Target for this search: an elastic constant C33 of 199.1 GPa, within 6.0 GPa, among 12 crystals of space group P-3m1 that contain gold. The candidates are calculated one by one with SevenNet-l3i5 in SevenNet 0.13.0.

The table below lists the mean nearest-neighbour distance of the candidates, taken from previous calculations.

| candidate | mean nearest-neighbour distance (Å) |
|---|---|
| AlGaAu2O4 | 2.02 |
| In3CuAu2 | 2.74 |
| CuAu2Ge3 | 2.61 |
| CuAu5Sn6 | 2.81 |
| Mn3Zn2Au | 2.60 |
| Zn2Fe3Au | 2.53 |
| CoAuAs2 | 2.46 |
| LiAuB2C2 | 1.89 |
| In2AuSb3 | 2.93 |
| Cu3AuSn4 | 2.65 |
| Hf3Zn2Au | 2.89 |
| Cu5AuSn6 | 2.64 |

For crystals of space group P-3m1 that contain gold, previous results indicate that the elastic constant C33 is mostly lower when the mean nearest-neighbour distance is larger. This is used to order the candidates.

1. First, Hf3Zn2Au was calculated, giving 190.7 GPa.
2. The result falls short of the target. The next candidate is therefore CuAu5Sn6, whose mean nearest-neighbour distance is smaller at 2.81 Å. Its result was 87.8 GPa.
3. For CuAu5Sn6, the result moved in the wrong direction. This shows that the mean nearest-neighbour distance is not all that matters. The search continues with the remaining candidates. As the value is too low, the search moved to a smaller mean nearest-neighbour distance, choosing Zn2Fe3Au (2.53 Å). The calculation gave 232.0 GPa.
4. A linear estimate from the last two results placed the target at a mean nearest-neighbour distance of about 2.59 Å. The nearest candidate left was Mn3Zn2Au (2.60 Å), which gave 200.0 GPa.

The result matches the target of 199.1 GPa, so this is the crystal that was looked for. The search took four runs.